# Which biaxial strain in the (0001) plane gives Al2SeS (P-6m2) the wanted minimum direct gap

At what biaxial strain in the (0001) plane does the minimum direct gap of Al2SeS (P-6m2) come to 1.301 eV within 0.040 eV? I determined this with PBEsol+D3(BJ) calculations in GPAW 26.7.0. The available runs cover 0, +1.5, +3 and +4.5 % and nothing in between.

The run at 0 % comes out at 2.209 eV.

My first run used a setting at one end of the available range, and the value came out too high. That left only the settings on one side. I ran +3 % next, and it gave 1.659 eV.

A straight line through the last two runs reaches the target at about +5.0 %. The nearest setting available is +4.5 %, which gives 1.317 eV.

That is close enough, so no further runs were needed.